# Determination of the pressure at which Re7Mo3 (P3m1) reaches a target density

The question is at which pressure the density of Re7Mo3 (P3m1) equals 17.35 g/cm³, to within 0.03 g/cm³. It is answered by SevenNet-l3i5 calculations carried out in SevenNet. Runs are available only at the following settings: 0, 2.5, 5, 7.5 and 10 GPa.

Starting at 0 GPa, the result is 17.04 g/cm³. The current result is too low. It is known that pressure raises the density. Accordingly, 5 GPa is chosen next. Result: 17.37 g/cm³.

At 5 GPa, with 17.37 g/cm³, the condition is fulfilled, and the search ends after two runs. An interpolated estimate for reaching exactly 17.35 g/cm³ is 4.70 GPa.